For TaNbVCN2 (Amm2), we want the biaxial strain in the (010) plane that gives a density of 9.092 g/cm³ within 0.040 g/cm³. Calculations with r2SCAN in VASP settle this. We can run the calculations at -3, -1.5, 0, +1.5 and +3 %, and at no other settings.

At 0 %, the first result is 9.288 g/cm³. The value so far is too high. Since stretching a crystal usually lowers its density, the next run uses +1.5 %, which gives 9.104 g/cm³. That is close enough to the target of 9.092 g/cm³, and the search stops.